This section finds, by optPBE-vdW calculations in VASP, the strain along [100] under uniaxial stress at which the uniaxial stress of FeNi (P4/mmm) comes within 0.80 GPa of -4.71 GPa. Calculations are available only at -3, -1.5, +1.5 and +3 %.

Run 1: +1.5 %, result 4.10 GPa.

The result is too high. The next setting, -1.5 %, was taken on the side indicated by the fact that more stretching needs more tensile stress. It gave -4.46 GPa.

The deviation from the target -4.71 GPa is within the tolerance, so the search stops here.